For Ba3ZrTi2O9 (P4mm), runs with SCAN in VASP 6.6.1 were used to locate the biaxial strain in the (001) plane that gives a minimum direct gap of 2.483 eV ± 0.020 eV. The search is restricted to the computed settings, namely -2, -1, 0 and +2 %.

The search begins at −2 %, where the result is 2.574 eV. A value that is too high at the outermost setting leaves only one direction open. This was the outcome of the first run, and the search continued with 0 %, which gave 2.370 eV.

A linear estimate from the last two results places the target near −1.1 %. The closest setting, −1 %, gives 2.480 eV. With this result the target of 2.483 eV is met within the tolerance, and the search ends.